### Finding the pressure that gives LiZnAuSn (F-43m) a chosen density

Using LDA in SIESTA, we look for the pressure that gives LiZnAuSn (F-43m) a density of 9.838 g/cm³, within 0.030 g/cm³. We are restricted to the settings 0, 1.5, 3, 4.5 and 6 GPa, since these are the only ones for which calculations can be run.

The search starts at 4.5 GPa, where the calculation gives 10.116 g/cm³. The value so far is too high. Since pressure raises the density, the next setting lies on the side that corrects this, and it is 1.5 GPa. It gives 9.844 g/cm³. This is close enough to the target, and no further run is needed.